Target: band gap of AlInO3 (R32) equal to 2.228 eV, tolerance 0.010 eV. Variable: biaxial strain in the (0001) plane. Method: revPBE+D3(BJ). Program: CP2K. Runs are available only at the following settings: -0.5, 0, +0.5 and +1 %.

At 0 %, the calculated value is 2.396 eV. The value is too high, and the direction of change is not yet known. A second run at +0.5 % gives 2.315 eV. A straight line through the two most recent results crosses the target at approximately +1.04 %. Calculated at +1 %: 2.234 eV. The tolerance is met. No further runs are made.